Our aim is a lattice parameter c of 4.725 Å for GaB3N4 (Imm2), within 0.001 Å, by choosing the pressure. We find the right setting through r2SCAN+D4 calculations done with VASP 6.6.1. Calculations can be run only at the settings 0, 2, 4, 6 and 8 GPa.

The first run, at 0 GPa, gives 4.741 Å.

The result is too high. Physics helps with the next choice here: pressure usually shortens the lattice parameters. Following this, we move to 4 GPa, which gives 4.725 Å.

This is within the tolerance, so the search ends here.